The task is to find the pressure at which NaLaSn2O6 (Fm-3m) has a volume per atom of 12.77 Å³, allowing a deviation of 0.04 Å³. To do so, we perform calculations with PBE in VASP. The available settings are limited to 0, 2.5, 5 and 10 GPa, and the answer must be sought among these.

At 5 GPa, the calculated value is 13.10 Å³. Our result is too high, and we use what is known to decide the next step. As pressure lowers the volume per atom, the appropriate setting is 10 GPa. With it we obtain 12.76 Å³. This lies within the tolerance, and we stop the search at this point. An interpolation between the runs suggests that the value of exactly 12.77 Å³ corresponds to roughly 9.85 GPa.